The task is to find which of 11 crystals of space group Pmn2_1 has an effective electron mass of 0.41 mₑ, to within 0.06 mₑ. Calculations with PBEsol in VASP give the effective electron mass of one candidate at a time. The following table reports the minimum direct gap of each candidate as known from earlier calculations.

```
candidate,minimum direct gap (eV)
RuSO,1.354
LiAgH2,1.764
Li2ZnSiS4,2.855
ZrSiO4,2.507
AlCd2AgS4,1.404
CdTeO4,1.132
GaCd2AgS4,1.022
KAsF4,4.832
KLaC2O6,3.926
Ba2CdHgO4,0.720
InCd2AgS4,0.697
```

For crystals of space group Pmn2_1, earlier results link a larger minimum direct gap to a larger effective electron mass in most cases, and the search relies on this link. For the first candidate, InCd2AgS4, the calculation gives 0.10 mₑ. To raise the result, the next candidate is RuSO, whose minimum direct gap of 1.354 eV is larger. It gives 0.54 mₑ. A linear estimate calls for a minimum direct gap of about 1.160 eV. The nearest candidate still untried is CdTeO4, at 1.132 eV, and its result is 0.25 mₑ. After three runs, the search ends without a match. The results so far and the guiding rule place the wanted crystal at a minimum direct gap between 1.132 eV and 1.354 eV, yet none of the untried candidates falls in that range. The closest result belongs to RuSO, at 0.54 mₑ.